**Determination of the share of Pt replaced by Au giving a set shear modulus for Pt (fcc)**

The share of Pt replaced by Au is sought at which the shear modulus of Pt (fcc) comes to 42.0 GPa, within 2.0 GPa. The shear modulus is calculated with PBEsol in VASP. Given: calculations can be carried out at 0, 25, 50, 75 and 100 % and at no intermediate or further setting.

At 75 %, the first run gives 25.6 GPa. Below the target, with no direction known from a single run. Run 2, at 25 %: 63.6 GPa. By a straight line through the last two points, the target lies at about 53 %. Next run at 50 %, the nearest possible setting, gives 41.3 GPa. This is within the tolerance, and the search ends.